The question was what share of P replaced by N brings the mean nearest-neighbour distance of Al3Ga2InP6 (Cm) to 2.2269 Å, give or take 0.0200 Å. I searched for the answer with PET-MAD-S 1.6 in UPET 0.3.1. The settings available to me are 0, 16.7, 66.7, 83.3 and 100 %, and nothing in between.

I began with 100 %, which gave 1.9156 Å. The value from my first run was too low, and that run had used the last setting available in that direction. That left one side only, so I tried 66.7 % and got 2.0229 Å. From a linear estimate based on the last two results, the target should lie near 3 %. I ran the closest available setting, 0 %, and got 2.3741 Å. The last two runs, joined by a straight line, point to about 28 %. I went with 16.7 %, the closest I could do, which gave 2.2299 Å. Close enough to the target, so I stopped here.